### Finding the pressure that gives Pb2SeS (R-3m) the wanted maximum zone-centre phonon frequency without LO shift

Which pressure gives Pb2SeS (R-3m) a maximum zone-centre phonon frequency without LO shift of 195.3 cm⁻¹, within 0.9 cm⁻¹? Calculations with PBEsol in VASP settle this. We pick the answer from 0, 1.5, 3 and 4.5 GPa, because those are the only settings we can run.

We start at 4.5 GPa and get 207.0 cm⁻¹. Our first run sits at an extreme setting, and its value comes out too high. Only settings on one side remain, so we try 1.5 GPa next, which gives 195.0 cm⁻¹. That is within the tolerance, so no further runs are needed. An interpolation between the runs gives about 1.58 GPa for exactly 195.3 cm⁻¹.